Question: at which biaxial strain in the (110) plane does the density of Cu2ZnSnSe4 (I-42m) reach 5.490 g/cm³, within 0.010 g/cm³? Calculations with HISS in the unnamed plane-wave code answer it. The accessible settings are limited to -2, -1, 0, +1 and +2 %.

Starting at 0 %, the result is 5.633 g/cm³.
So far the value is too high, and stretching a crystal usually lowers its density. Hence the next run uses +2 %. Result: 5.487 g/cm³.
The result is close enough to 5.490 g/cm³, and the search is complete after two runs.
Exactly 5.490 g/cm³ would lie at about +1.96 %, by interpolation between runs.